## Screening crystals of two elements for a target density

The question is which of 14 crystals of two elements reaches a density of 6.707 g/cm³, within 0.200 g/cm³. Each candidate is calculated in turn, with PBE in the unnamed plane-wave code. The table gives the known mean atomic mass of each candidate.

| candidate | structure | mean atomic mass (u) |
|---|---|---|
| SnSe | CsCl type | 98.84 |
| AlAu2 | P4/nmm | 140.31 |
| Rb2Ir | cubic Laves | 121.05 |
| GaSb3 | P-6m2 | 108.75 |
| Na2Be | P6/mmm | 18.33 |
| Na2Hg | P6_3/mmc | 82.19 |
| SbBr | P4/mmm | 100.83 |
| Be2Se3 | Amm2 | 50.99 |
| GeSn | rock salt | 95.67 |
| HfH8 | I4/mmm | 20.73 |
| Al6Ru | Cmcm | 37.57 |
| Bi6Te | P-1 | 197.35 |
| CsB | CsCl type | 71.86 |
| SnO3 | P6/mmm | 41.68 |

Among crystals of two elements, a higher mean atomic mass mostly goes with a higher density, according to earlier results. We use this to choose the next candidate. Run 1 is for SnO3. It gives 5.686 g/cm³. Too low. So the next candidate has a higher mean atomic mass. This is Be2Se3, at 50.99 u. Result: 4.308 g/cm³. The result for Be2Se3 moved away from the target. This goes against the rule of thumb. So the mean atomic mass is not all that counts. The search goes on. Since the result is below the target, I picked GeSn, with a higher mean atomic mass of 95.67 u. Its result is 6.506 g/cm³. A straight line through the last two results puts the target at a mean atomic mass of about 99.76 u. Closest among those left is SnSe (98.84 u), which gives 6.589 g/cm³. It matches 6.707 g/cm³ within the tolerance. The search ends with this crystal.